## Selecting among crystals of space group P4mm a crystal with a prescribed density

Using PBE in Quantum ESPRESSO, the density is calculated for one candidate after another, in order to find which of 10 crystals of space group P4mm reaches 11.60 g/cm³ within 0.20 g/cm³. The following table gives the mean atomic mass of all candidates, as known beforehand.

```
candidate   mean atomic mass (u)
ZnCrGaFe                    60.7
Nb4PBr                      80.4
MnCo2Ni                     57.9
Ta4AsBr                    146.4
ZnCrTlFe                    94.4
ZnAl3FeNi3                  47.3
ZrSnPb2O6                   72.0
Hf2CdAg                    144.3
Zn2PbBiP                   115.6
ZnCrInFe                    72.0
```

Among crystals of space group P4mm, a higher mean atomic mass has in earlier results mostly gone with a higher density, and the search is guided accordingly.

1. The search begins with ZnCrGaFe. Its density is calculated to be 7.50 g/cm³.
2. The value is too low. Taking Hf2CdAg next, whose mean atomic mass is 144.3 u and thus higher, gives 11.47 g/cm³.

As this agrees with the target value of 11.60 g/cm³ within the tolerance, this crystal is the one sought.